Among 11 crystals that contain oxygen, we seek one with a density of 5.4 g/cm³ within 0.1 g/cm³. The density is calculated for one candidate at a time with SevenNet-0 in SevenNet.

The candidates and their known mean atomic mass are listed as follows.

| candidate | structure | mean atomic mass (u) |
|---|---|---|
| LaNbO4 | Cmmm | 49.3 |
| TaNbBi2O8 | Pm | 68.3 |
| Sr2TaRuO6 | P4/mmm | 55.3 |
| KLiMn2O4 | Pmm2 | 27.5 |
| ZnCr2O4 | spinel | 33.3 |
| AlBiO3 | R3 | 56.8 |
| La3YO6 | Pm | 60.2 |
| Pb2Br2O | Cmmm | 118.0 |
| LiPb2BiO6 | P4/mmm | 72.6 |
| Ge3SnO8 | C2/m | 38.7 |
| Ni3SeO6 | R3 | 35.1 |

The choice of the next candidate is informed by earlier results for crystals that contain oxygen, in which the density tends to be higher where the mean atomic mass is higher. The first candidate is LiPb2BiO6, with a calculated density of 7.9 g/cm³. The value lies above the target. The next candidate, KLiMn2O4, has a lower mean atomic mass of 27.5 u and gives 3.6 g/cm³. A linear estimate from the two most recent results suggests a mean atomic mass of approximately 46.4 u. The nearest remaining candidate is LaNbO4, with 49.3 u, which yields 5.4 g/cm³. This identifies the crystal sought, and no further candidates need to be examined.